## Crystals of space group P3m1 screened for minimum direct gap

Which of 9 crystals of space group P3m1 has a minimum direct gap of 0.6 eV, within 0.1 eV? The minimum direct gap is calculated with optB86b-vdW in VASP, one candidate at a time. The structures had been relaxed with r2SCAN before these calculations. The mean atomic mass of each candidate is already known and listed below.

| candidate | mean atomic mass (u) |
|---|---|
| Al5GaAs6 | 55 |
| Si5SnC6 | 28 |
| ZnCdTe2 | 108 |
| Sn3TeSeS | 99 |
| Al5GaSb6 | 78 |
| Al5GaP6 | 33 |
| ScGaN2 | 36 |
| Al5GaN6 | 24 |
| LaScO3 | 46 |

Earlier results for crystals of space group P3m1 show that those with a higher mean atomic mass mostly have a smaller minimum direct gap. This guides the choice of candidates.

First, LaScO3 is calculated. Its minimum direct gap is 3.7 eV. That is too high, so a crystal with a higher mean atomic mass comes next: ZnCdTe2, with a mean atomic mass of 108 u. It gives 0.6 eV. This is the crystal the search was looking for.